This brief seeks the thickness of a film with (0001) faces that brings the electron affinity of Al2O3 (R-3c) to 1.54 eV within 0.01 eV, using PBE in SIESTA. All structures were relaxed with PBEsol before these calculations. Only the following settings can be calculated: 6.5, 8.7, 10.8 and 13 Å.

First run: 1.58 eV at 10.8 Å. This is too high, and one run does not show which way to move, so a second run is made at 8.7 Å. It gives 1.64 eV.

The last step increased the distance from the target. A run at 13 Å, on the other side, gives 1.54 eV. That is close enough to 1.54 eV, and the search finishes here.